At which strain along [0001] under uniaxial stress does the uniaxial stress of Li3N (P6/mmm) attain 0.59 GPa, within a tolerance of 0.10 GPa? This question is addressed by PET-MAD-S 1.6 calculations in UPET. Runs could be performed exclusively at -1, -0.5, +0.5 and +1 %, and no intermediate settings were considered.

The first run, at −0.5 %, gives −0.69 GPa. The value obtained so far is too low. Since more stretching needs more tensile stress, the next run used +1 %, which gave 1.38 GPa. A linear estimate based on the last two runs places the target near +0.43 %. The closest available setting is +0.5 %, which yields 0.65 GPa. The result agrees with the target of 0.59 GPa within the tolerance, which concludes the search.

A summary of all runs, arranged in the order in which they were made, is provided below.

```json
[
  {"strain (%)": -0.5, "uniaxial stress (GPa)": -0.69},
  {"strain (%)": 1, "uniaxial stress (GPa)": 1.38},
  {"strain (%)": 0.5, "uniaxial stress (GPa)": 0.65}
]
```